Finding the biaxial strain in the (001) plane that gives MoGe2 (I4/mmm) the wanted strain normal to the plane

For MoGe2 (I4/mmm), the strain normal to the plane should come to −0.196 %, within 0.040 %, and the task is to find the biaxial strain in the (001) plane that does this. Calculations are made with PET-OMat-S in UPET 0.3.1. For reference, the settings that can be run are -1, -0.5, +0.5 and +1 %. Values in between cannot be computed directly.

I start at −0.5 %, which gives 0.212 %. So far the result is too high. It is known that a crystal that is stretched in a plane usually gets thinner across it. That points to +0.5 % as the next setting, and it gives −0.170 %. The result is within the tolerance, so no further runs are needed. The search took two runs in total.